The search covers 9 crystals that contain bismuth, looking for a density of 12.241 g/cm³ within 0.200 g/cm³, and each candidate is calculated individually with PET-MAD-S 1.6 in UPET 0.3.1. The mean atomic mass is already known for every candidate and is listed below.

| candidate | structure | mean atomic mass (u) |
|---|---|---|
| Ag6BiSb | P-6m2 | 122 |
| GaIn3BiP3 | Pmm2 | 90 |
| InCu2Pd2SnBi2 | P3m1 | 124 |
| GeSnBi2Sb2Te8 | C2/m | 134 |
| AlGaBiAs | Pmm2 | 95 |
| InIrBi | half-Heusler | 172 |
| ScBiO3 | P6_3/mmc | 60 |
| Al8Bi4As3P | R3m | 82 |
| AlGaBiN | Pmm2 | 80 |

For crystals that contain bismuth, earlier results show that the density is mostly higher where the mean atomic mass is higher, so the search follows that trend.

Starting with Al8Bi4As3P, the calculation gives 5.019 g/cm³.

Being too low, this calls for a candidate with a mean atomic mass that is higher. InIrBi, at 172 u, gives 12.351 g/cm³.

That matches the target of 12.241 g/cm³, and the search ends after two runs.